The task is to find a crystal with a shear modulus of 58.1 GPa, within 3.0 GPa, among 13 crystals of space group Imm2. Each candidate is calculated separately with PET-OMat-S in UPET 0.3.1.

Earlier calculations give the volume per atom of every candidate. These values are collected in the following table.

| candidate | volume per atom (Å³) |
|---|---|
| ZrHf2TiVN5 | 10.908 |
| NbSi2Ge2C | 17.935 |
| CrFeTe2 | 20.973 |
| MgZn3CdSe5 | 25.466 |
| Ga3AsP2 | 21.782 |
| Al3Sb2P | 26.679 |
| TiTa2CrO8 | 11.418 |
| Al5Ga2InAs2N6 | 14.143 |
| Al2GaSb3 | 30.169 |
| HfNb2CN2 | 11.487 |
| AlGa2As3 | 23.723 |
| Ge2Sn3Pb | 33.283 |
| Zn2HgTe3 | 31.772 |

Among crystals of space group Imm2, a larger volume per atom has in earlier results mostly gone together with a lower shear modulus. The search draws on this tendency. We begin with Al3Sb2P, which gives 33.1 GPa. Since the value is too low, the next candidate should have a smaller volume per atom. For CrFeTe2 (20.973 Å³), the result is 29.5 GPa. For CrFeTe2, the value moved the wrong way. So the volume per atom does not decide the matter alone. The search proceeds. The next candidate, Al5Ga2InAs2N6, has a smaller volume per atom of 14.143 Å³, since the last result was too low. It gives 59.6 GPa. This value is close enough to the target of 58.1 GPa. The search among the crystals ends here.